**Which pressure brings the mean nearest-neighbour distance of Al4CuRh (P4/mmm) to a set value**

For Al4CuRh (P4/mmm), the mean nearest-neighbour distance is to be brought to 2.497 Å, within 0.004 Å, by choosing the pressure. Calculations with PBEsol in Quantum ESPRESSO at different settings settle the question. Calculations are available only at 0, 3, 6, 9 and 12 GPa, so the answer has to be chosen from among these settings.

At 9 GPa, the first run gives a value of 2.455 Å.

We know that pressure usually brings the atoms closer together. With the value so far too low, this tells us to continue with 6 GPa, and that run yields 2.474 Å.

Taking the last two runs as points on a straight line puts the target at roughly 2.4 GPa. Running at 3 GPa, as near to that as the settings allow, gives 2.495 Å.

This is within the tolerance, so the search ends here after three runs.